For ZrHfSe4 (P-3m1), we look for the biaxial strain in the (0001) plane at which the minimum direct gap comes to 1.25 eV, within 0.01 eV. Each run is a calculation with r2SCAN in VASP. The crystal structures were relaxed beforehand with PBE+D3(BJ), a different method from the one used for these values. Calculations are available only at the following settings: -1, 0, +1 and +2 %.

The first run, at -1 %, gives 1.31 eV.
Since the first run already sat at one end of the range of settings and its value was too high, the remaining candidates all lie on one side of it. Of these, +1 % comes next, and it gives 1.18 eV.
A linear estimate from the last two runs puts the target at about -0.1 %. The nearest setting we can use is 0 %, and it gives 1.25 eV.
This is within the tolerance of the target, so the search ends here.